Which of 14 crystals that contain lanthanum has a band gap of 2.316 eV, within 0.100 eV? The band gap is calculated with LDA in GPAW, one candidate at a time. Structures had been relaxed with r2SCAN before these calculations. The candidates, with their known mean atomic mass:

```
candidate	mean atomic mass (u)
LaYScAlO6 (R3)	40
La3TiAl2O9 (Cmmm)	44
Ba2LaNbO6 (C2/m)	60
LaTiSO2 (P4/mmm)	50
LaYTaNbO8 (C2)	52
LaLuAl2O6 (P4/mmm)	46
La2AlBiO6 (P-6m2)	61
La2Zn6Ge3 (P-62m)	81
LaAl2BiO6 (P-3m1)	50
LaLuScAlO6 (R3)	48
LaNi2Si (R-3m)	71
La2YScO6 (P-3m1)	51
LaIrGe3 (I4mm)	110
La2Mg3Cd5 (Amm2)	91
```

In earlier results for crystals that contain lanthanum, the band gap is mostly smaller where the mean atomic mass is higher. Candidates are chosen accordingly. For LaIrGe3, the first candidate, the band gap is 0.000 eV. To bring the value up, La2Zn6Ge3 with a lower mean atomic mass (81 u) is calculated next: 0.000 eV. Too low, hence a lower mean atomic mass. LaYTaNbO8, at 52 u, gives 3.658 eV. A straight line through the last two points calls for a mean atomic mass of about 63 u. La2AlBiO6, whose mean atomic mass is 61 u, comes nearest and gives 2.262 eV. This crystal meets the target 2.316 eV within the tolerance and ends the search after four runs.